A target ionisation energy among films that contain lead

The question is which of 12 films that contain lead reaches an ionisation energy of 5.125 eV, to within 0.100 eV. Each candidate is calculated separately with PBE0@PBE, using GPAW. The crystal structures were relaxed beforehand with a different method, PBEsol. Earlier calculations give the band gap of each candidate, as listed below.

```
candidate,crystal structure,film,band gap (eV)
Ba2PbO4(001),I4/mmm,19.9 Å,3.14
Ge2SnPb3Te6(110),–,"10 Å, Ge at the surface",1.34
PbTe(110),rock salt,13.6 Å,1.80
PbF2(010),Pnma,7.7 Å,6.44
Ca2PbF6(10-10),P-3m1,6.8 Å,6.80
WPbO4(001),I4_1/a,8.9 Å,4.98
Pb2SeS(110),P2/m,11.0 Å,1.87
CaPbTe2(11-20),R-3m,6.8 Å,1.61
Pb3TeSe2(110),I4/mmm,9.3 Å,1.66
Pb4TeSe2S(100),C2/m,21.3 Å,1.59
Pb3SeS2(110),I4/mmm,9.0 Å,1.98
Pb3Te2Se(110),I4/mmm,12.7 Å,1.95
```

Among films that contain lead, a larger band gap mostly goes with a higher ionisation energy, as earlier results show. We use this to choose among the candidates.

The first calculation is for Pb4TeSe2S(100) and gives 5.659 eV.

This is too high, so the next candidate should have a smaller band gap. We take Ge2SnPb3Te6(110), whose band gap is 1.34 eV. It gives 5.027 eV.

No further crystals need to be checked, because this result is within the tolerance. This crystal is the one that was looked for.